The question is at which pressure the density of CoNi4Si10 (I4/m) comes to 5.00 g/cm³, within 0.01 g/cm³. The runs use PBEsol in GPAW. Calculations can be done at 0, 2.5, 5 and 10 GPa and at no other setting.

Run 1 is at 0 GPa. It gives 4.93 g/cm³. The value is too low. We know that pressure raises the density. So we move to 5 GPa. The result is 5.07 g/cm³.

A straight line through the last two runs reaches the target at about 2.5 GPa. The nearest available setting is 2.5 GPa. It gives 5.00 g/cm³. The target 5.00 g/cm³ is met within the tolerance. The search ends here.